At which shear strain between [110] and [001] does the minimum optical phonon frequency of CaF2 (fluorite) reach 262 cm⁻¹, within 1 cm⁻¹? Calculations with r2SCAN in VASP 6.6.1 answer this. Sampling is restricted to 0, +1.12, +2.25 and +3.38 %, with nothing in between.

Starting at 0 % yields 273 cm⁻¹. Too high: that was the outcome of the first run, made at the end of the available range. With the search now confined to one side, +1.12 % is tried next and gives 268 cm⁻¹.

From the last two results, a straight line suggests roughly +2.5 %. The nearest choice is +2.25 %, which gives 262 cm⁻¹. The target of 262 cm⁻¹ is met within the tolerance, and the search is complete after three runs.